### Matching a set effective electron mass within crystals of four elements

This section looks for a crystal among 11 crystals of four elements whose effective electron mass is 0.48 mₑ, within 0.02 mₑ. Candidates are calculated one after another with PBE in GPAW 26.7.0. Each candidate's band gap comes from earlier calculations and is shown in the following table.

```
candidate,structure,band gap (eV)
Zn4Ge3SnO12,Cm,2.011
NaLiSiH6,F-43m,1.536
AlCuNCl,P3m1,1.953
Bi4PIO4,C2/m,0.439
Be3CdSe2S2,P3m1,2.254
LaYTa2O8,P1,2.951
Sc2GaIn2Sb5,Imm2,0.535
SrCaTi2O6,P4/mmm,1.875
ScAl2InN4,P4mm,0.675
GaAgSeS,Pc,0.439
Ba2TaBiO6,C2/m,2.483
```

Within crystals of four elements, earlier results point to a larger effective electron mass for those with a larger band gap, in most cases. This serves as a guide in the search. First in line is Zn4Ge3SnO12, with an effective electron mass of 0.32 mₑ. Too low. The search turns to Ba2TaBiO6, whose band gap of 2.483 eV is larger, and finds 0.49 mₑ. That makes it the crystal sought, and the search stops after two runs.